The question is at which biaxial strain in the (0001) plane the volume per atom of Bi3TeSe2 (P-3m1) reaches 31.10 Å³, within 0.08 Å³. Calculations with PBE+D3(BJ) in GPAW answer it. Runs could be performed at -3, -1.5, 0, +1.5 and +3 % and at no other settings.

The first run, at 0 %, gives 30.42 Å³. The value so far is too low. Since stretching a crystal usually gives it more volume, the next setting is +3 %, which gives 31.15 Å³. This lies within the tolerance, and the search ends after two runs. Interpolation between the runs puts exactly 31.10 Å³ at about +2.79 %.